### The density of crystals of two elements and a search for a target value

Which of 15 crystals of two elements has a density of 6.1 g/cm³, within 0.3 g/cm³? We calculate the density with PBE+D3(BJ) in GPAW, one candidate at a time.

The table below gives the known mean atomic mass of each candidate.

| candidate | structure | mean atomic mass (u) |
|---|---|---|
| Ga2O3 | R-3c | 37.5 |
| KH | rock salt | 20.1 |
| NaS2 | P6_3/mmc | 29.0 |
| HfS2 | Pa-3 | 80.9 |
| ZrS2 | I4_1/amd | 51.8 |
| AgF2 | fluorite | 48.6 |
| SnS2 | I-42d | 60.9 |
| WS3 | P-42_1m | 70.0 |
| HgO | Pnma | 108.3 |
| BiTe | P-3m1 | 168.3 |
| SnS2 | Pa-3 | 60.9 |
| InTe | NiAs type | 121.2 |
| Li2O | Pn-3m | 10.0 |
| GeC | rock salt | 42.3 |
| MoN | NiAs type | 55.0 |

To choose, we use what earlier results show for crystals of two elements. Those with a higher mean atomic mass mostly have a higher density as well.

1. We begin with MoN and get 9.3 g/cm³.
2. That is too high. So next we pick a crystal with a lower mean atomic mass: Li2O, at 10.0 u. It gives 1.4 g/cm³.
3. A linear estimate through the last two points gives a mean atomic mass of about 36.8 u. Among the remaining crystals, Ga2O3 is nearest (37.5 u). We get 6.2 g/cm³.

This is the crystal we were looking for.